Which of 10 crystals of space group P1 has a minimum direct gap of 4.0 eV, to within 0.1 eV? Candidates are calculated one after another with r2SCAN in VASP 6.6.1. Previous calculations give the following values of the mean nearest-neighbour distance for the candidates.

```
candidate,mean nearest-neighbour distance (Å)
GeO2,1.74
ZnCu2SiSe3S,2.27
Cu4SiGeS6,2.20
SnO2,1.94
ZrHf2SnO8,2.04
Mg3Ti2ZnSi2O12,1.77
Al2TeSe2,2.41
Mg3ZnSi2Ge2O12,1.75
NaLiLa2Hf4O12,2.11
SiO2,1.61
```

The search is guided by earlier results for crystals of space group P1: in these, a larger mean nearest-neighbour distance is mostly accompanied by a smaller minimum direct gap.

1. For the first candidate, Al2TeSe2, the calculation yields 2.6 eV.
2. Too low. The search turns to Cu4SiGeS6, whose mean nearest-neighbour distance of 2.20 Å is smaller, and finds 0.8 eV.
3. The result for Cu4SiGeS6 moved away from the target, contrary to the rule of thumb, which shows that the mean nearest-neighbour distance alone does not decide the outcome. The search continues. With the value too low, GeO2 is chosen next for its smaller mean nearest-neighbour distance of 1.74 Å. The calculation returns 4.4 eV.
4. A linear estimate from the two most recent results places the target near a mean nearest-neighbour distance of 1.79 Å. The closest remaining candidate is Mg3Ti2ZnSi2O12 (1.77 Å), which yields 4.0 eV.

This lies within the tolerance around the target of 4.0 eV, so this crystal is the one sought. The search required four runs.